The question here is at which pressure the lattice parameter b of AlCdS2Cl (P2/m) reaches 3.43 Å, within 0.01 Å, and we answer it with SevenNet-l3i5 calculations in SevenNet. What we have to work with is a fixed set of settings, namely 0, 1.5, 3 and 4.5 GPa.

The first run is at 0 GPa, and it comes out at 3.48 Å.

The value so far is too high, and since pressure usually shortens the lattice parameters, the next setting to try is 3 GPa, which gives 3.43 Å.

This lands close enough to 3.43 Å, so we are done after two runs.